## Finding a crystal with a target band gap among crystals that contain gallium

Which of 9 crystals that contain gallium has a band gap of 0.793 eV, within 0.100 eV? We calculate the band gap of one candidate at a time with PBE in VASP 6.6.1. A prior relaxation with PBEsol fixes the crystal structures used here. Below, each candidate appears with its known mean atomic mass.

| candidate | structure | mean atomic mass (u) |
|---|---|---|
| ScGaO3 | Cm | 33 |
| AlGa3Sb4 | R3m | 90 |
| Al3GaIn2N6 | P1 | 39 |
| GaCuW2O8 | C2/c | 52 |
| Li2GaRh | F-43m | 47 |
| ZrGa2Cu | P4/nmm | 74 |
| Ga2O3 | C2/m | 37 |
| Al3GaO6 | R3 | 25 |
| GaRu3 | P6_3/mmc | 93 |

Earlier data on crystals that contain gallium suggest that the mean atomic mass and the band gap move apart: a higher mean atomic mass mostly comes with a smaller band gap. The choice of candidates follows this. The search starts with Al3GaO6. Its band gap is 4.834 eV. To bring the value down, we try AlGa3Sb4, with a mean atomic mass of 90 u, which is higher. It returns 0.233 eV. A linear estimate from the last two results points to a mean atomic mass near 82 u. The closest candidate left is ZrGa2Cu, at 74 u, which yields 0.000 eV. Against expectation, ZrGa2Cu takes the result further from the target. The mean atomic mass clearly does not settle everything, and the search goes on. To raise the value, we try GaCuW2O8, with a mean atomic mass of 52 u, which is lower. It returns 0.755 eV. That matches the target of 0.793 eV, and the search ends after four runs.